### Finding the share of In replaced by Ga that gives ScInN2 (R-3m) a chosen volume per atom

We want to find the share of In replaced by Ga at which the volume per atom of ScInN2 (R-3m) comes to 10.4 Å³, to within 0.1 Å³, and use PBEsol calculations in VASP for this purpose. It is worth keeping in mind that the runs are limited to a fixed set of settings, namely 0, 33.3, 66.7 and 100 %.

At 33.3 %, the starting point, the result is 11.4 Å³. That is too high, and a single run does not show which way to move, so a second run follows at 66.7 %. It gives 10.9 Å³.

That step was not large enough, although the direction was correct. At 100 %, further along, the result is 10.3 Å³. This result is close enough to the target of 10.4 Å³, and the search stops after three runs.